# Finding the right shear strain between [010] and [001] for a chosen band gap in Al4SbP3 (Cm)

Our target is a band gap of 0.475 eV for Al4SbP3 (Cm), within 0.006 eV, and the setting to vary is the shear strain between [010] and [001]. Each run is a PBEsol calculation in VASP 6.6.1. The calculations can only be run at a fixed set of settings, however: 0, +1.2, +2.4 and +3.6 %.

Starting at 0 %, we obtain 0.584 eV. The search began at an extreme setting, and the result came out too high. That leaves settings on one side only. Trying +1.2 % next gives 0.567 eV. The direction was right but the step too short, so the next run goes further, to +2.4 %, and yields 0.525 eV. The linear estimate from the two latest runs is about +3.8 %. Running at +3.6 %, the nearest possible setting, gives 0.472 eV. The result is within the tolerance, so the search finishes after four runs.